The in-plane stress of YIr2 (cubic Laves) is to be brought to -2.57 GPa, within 0.30 GPa, by choosing the biaxial strain in the (001) plane. PBEsol calculations in VASP are used. Runs can be made at -1, -0.5, +0.5 and +1 % only.

The first run, at -0.5 %, gives -1.58 GPa.

The result so far was too high. Since more stretching needs more tensile stress, the next run used -1 %. It gave -3.23 GPa. The results for -1 % and -0.5 % lie on either side of the target of -2.57 GPa. These two settings are neighbours, so no setting between them is available. Neither result is within the tolerance. The nearer one is -1 %, at -3.23 GPa. A straight line between them gives about -0.80 %.